Locating a desired value of band gap among crystals of space group Pmc2_1

The question is which of 11 crystals of space group Pmc2_1 has a band gap of 3.248 eV, within 0.090 eV. The band gap is calculated with LAK in VASP, one candidate at a time. Before the calculations, the structures were relaxed with PBE.

Each candidate's mean atomic mass, which is known in advance, appears in the following table.

```
candidate  mean atomic mass (u)
ZrTaSi2                   82.09
TaSbO5                    54.67
GaNi2As                   65.51
GaInAs2                   83.60
Ni2SiGe                   54.53
GaInN2                    53.14
GaInP2                    61.62
TaNbO5                    50.55
NiPtSiGe                  88.62
PdPtSi2                   89.42
ZnCdO2                    52.45
```

The choice was guided by earlier results for crystals of space group Pmc2_1, in which a higher mean atomic mass usually accompanied a smaller band gap.

1. A calculation for GaInAs2, the first candidate, yields 0.504 eV.
2. The value being too low, the search turns to TaNbO5, which has a lower mean atomic mass (50.55 u). Its calculated value is 3.222 eV.

This crystal is therefore the one that was sought, and the search ended there.